At what share of Te replaced by S does the volume per atom of ZnCd2Te3 (C2) reach 27.1 Å³, within 0.4 Å³? To be settled by Stillinger-Weber calculations in LAMMPS 22 Jul 2025. We are restricted to 0, 16.7, 50, 83.3 and 100 %. Any other setting cannot be run.

The first calculation, at 83.3 %, comes out at 24.5 Å³. Result below target, direction not yet known. A further run at 100 % gives 23.1 Å³.

Drawing a straight line through the last two points puts the target near 52 %. The closest setting on offer is 50 %. Result: 27.4 Å³. This is close enough to 27.1 Å³, so the search ends here, after three runs.